# Finding a target transverse speed of sound among crystals of space group P-6 that contain germanium

The task: among 13 crystals of space group P-6 that contain germanium, find one with a transverse speed of sound of 3.372 km/s, within 0.060 km/s. Each candidate is calculated in turn with MACE-MPA-0 in MACE. Known beforehand is the mean atomic mass of each candidate:

```json
[
  {"candidate": "Hf3Co3Si2Ge", "mean atomic mass (u)": 93},
  {"candidate": "Co6SiGeSn", "mean atomic mass (u)": 64},
  {"candidate": "Pd4SiGe", "mean atomic mass (u)": 88},
  {"candidate": "Pd3Ru3Si2Ge", "mean atomic mass (u)": 83},
  {"candidate": "Pd6SiGeSn", "mean atomic mass (u)": 95},
  {"candidate": "Pd3Ir3Si2Ge", "mean atomic mass (u)": 114},
  {"candidate": "Hf3Ge3N8", "mean atomic mass (u)": 62},
  {"candidate": "Nb3Co3Si2Ge", "mean atomic mass (u)": 65},
  {"candidate": "Ti3Ni3SiGe2", "mean atomic mass (u)": 55},
  {"candidate": "Pt6SiGe2", "mean atomic mass (u)": 149},
  {"candidate": "Pd6Si2Ge", "mean atomic mass (u)": 85},
  {"candidate": "Ti3Co3Si2Ge", "mean atomic mass (u)": 50},
  {"candidate": "Ge3Sn3N8", "mean atomic mass (u)": 49}
]
```

For crystals of space group P-6 that contain germanium, earlier results help. When the mean atomic mass is higher, the transverse speed of sound is mostly lower. The choice follows this trend. The search begins with Pd3Ru3Si2Ge. It gives 2.517 km/s. This falls short. A lower mean atomic mass should help, so Ti3Co3Si2Ge is tried. Its mean atomic mass is 50 u, its result 3.464 km/s. A straight line through the last two results puts the target at a mean atomic mass of about 53 u. Of those left, Ti3Ni3SiGe2 comes nearest, at 55 u. It gives 3.344 km/s. That is close enough to 3.372 km/s. The search ends after three runs.